At which biaxial strain in the (100) plane does the mean nearest-neighbour distance of InTlSeS (P4/mmm) reach 2.9561 Å, within 0.0004 Å? I answer this with PBE calculations in VASP. Available settings: 0, +1.2, +2.4 and +3.6 %. Calculations at other settings are not possible.

Starting at +3.6 %, I get 2.9597 Å.

The value so far is too high. Since stretching a crystal usually moves its atoms apart, I moved to +2.4 %, which gives 2.9560 Å.

+2.4 % gives 2.9560 Å, which is close enough to 2.9561 Å. That completes the search in two runs.